Goal: find the share of S replaced by Se at which LaS (rock salt) has a density of 6.14 g/cm³ (±0.04 g/cm³). All runs used PBE in VASP. Runs are only available at 0, 33.3, 66.7 and 100 %.

At 33.3 % the result is 5.87 g/cm³. That is too low, and one run doesn't tell which way to go, so I tried 0 %: 5.59 g/cm³. A linear estimate from the last two runs points to about 65 %, so I ran the nearest setting, 66.7 %: 6.13 g/cm³. 6.13 g/cm³ at 66.7 % is close enough to 6.14 g/cm³. That took three runs.